At which share of Pb replaced by Sn does the maximum zone-centre vibration frequency of LaPb3 (Cu3Au type) come to 102.53 cm⁻¹, within 2.00 cm⁻¹? We answer this with calculations using PET-OMAD-S in UPET. Only the settings 0, 33.3, 66.7 and 100 % were available for the calculations.

We start at 66.7 %, which gives 129.96 cm⁻¹.

That is too high, and one run does not tell us which way to go, so a second run follows at 100 %. It gives 139.36 cm⁻¹.

The last step went the wrong way, so we go to the other side, to 33.3 %. It gives 116.39 cm⁻¹.

That moved in the right direction, though not far enough. The next run is further on, at 0 %, with 102.83 cm⁻¹.

The result is within the tolerance, so the search is complete after four runs in total.